We want to find the share of Ge replaced by Si at which the density of BaGeO3 (P2_12_12_1) reaches 4.724 g/cm³, within 0.030 g/cm³. To answer this, we run calculations with PBEsol in Quantum ESPRESSO. Our runs are limited to the settings 0, 25, 50, 75 and 100 %.

We start at 0 % and obtain 5.102 g/cm³. I start at one end of the range, and the result is too high. This leaves settings on one side only. With 25 %, the value becomes 4.950 g/cm³. We keep the direction of the last step and go further, to 50 %, where we get 4.796 g/cm³. The last step goes in the right direction but not far enough, so we move on to 75 %. This gives 4.640 g/cm³. Settings 50 % and 75 % sit next to each other, and their results enclose 4.724 g/cm³. Neither one is close enough, so the search ends without a match. The nearest result comes from 50 % (4.796 g/cm³). Interpolating linearly between them gives about 62 %.